For Zn3CdTeSe3 (Pmm2), the share of Se replaced by S is varied until the lattice parameter a comes within 0.01 Å of 4.17 Å. All runs use PBE+D3(BJ) in CP2K. No setting other than 0, 33.3, 66.7, 83.3 and 100 % is open for a run.

The first calculation is done at 83.3 %. It gives 4.04 Å. This is too low. One run does not show which way to go, so a second run is made at 66.7 %. It gives 4.06 Å. Not far enough yet. The next setting is 33.3 %, further in the same direction. It gives 4.11 Å. The direction was right, the distance too short. A run at 0 % gives 4.17 Å. The search ends here, after four runs. The result is within the tolerance.

The following table collects the runs discussed above, from first to last.

\begin{tabular}{lr}
\hline
share replaced (\%) & a (Å) \\
\hline
83.3 & 4.04 \\
66.7 & 4.06 \\
33.3 & 4.11 \\
0 & 4.17 \\
\hline
\end{tabular}